This brief looks for the biaxial strain in the (001) plane at which GeSnSeS (Pm) has a band gap of 0.33 eV, to within 0.03 eV. The calculations use LDA and are run with CP2K. All geometries had been relaxed with r2SCAN+rVV10 prior to the calculations reported here. For reference, the available settings are -1.5, 0, +1.5 and +3 %, and no others.

The first run, at 0 %, gives 0.60 eV. This is too high. One run does not show which way to go, so a second run is made at +3 %. It gives 0.92 eV. A linear estimate from the last two runs puts the target near −2.5 %. The closest setting that can be used is −1.5 %, and it gives 0.34 eV. That is close enough to the target of 0.33 eV, and the search stops here.